## Which of the crystals of space group Cm that contain sulfur has the wanted minimum direct gap

Which of 12 crystals of space group Cm that contain sulfur has a minimum direct gap of 0.647 eV, within 0.050 eV? The minimum direct gap is calculated with LDA in VASP, one candidate at a time. The crystal structures were relaxed beforehand with r2SCAN+D3(BJ), a different method from the one used for the values here. For all candidates the mean atomic mass is known beforehand. The table below gives it.

\begin{tabular}{lr}
\hline
candidate & mean atomic mass (u) \\
\hline
Al8Se5S3 & 44.2 \\
Sn2SeS3 & 68.8 \\
Mo4SeS7 & 57.3 \\
In8Se5S3 & 88.1 \\
Sb6Te4Se4S & 105.9 \\
Sn3Se5S & 87.0 \\
Ga4In2Se3S3 & 70.1 \\
AlGa2In3Se3S3 & 70.3 \\
WMoSeS3 & 75.8 \\
GeSn2Se5S & 81.9 \\
Mo2TeS3 & 69.3 \\
Sb4Te3Se2S & 106.0 \\
\hline
\end{tabular}

Earlier data on crystals of space group Cm that contain sulfur show a tendency that helps here. Those with a higher mean atomic mass mostly have a smaller minimum direct gap, and the next candidate is chosen accordingly.

The first calculation, for Sb4Te3Se2S, gives a minimum direct gap of 0.186 eV. Because this is too low, we try Sn3Se5S, which has a lower mean atomic mass (87.0 u), and obtain 0.664 eV. The search ends with this crystal, after two runs.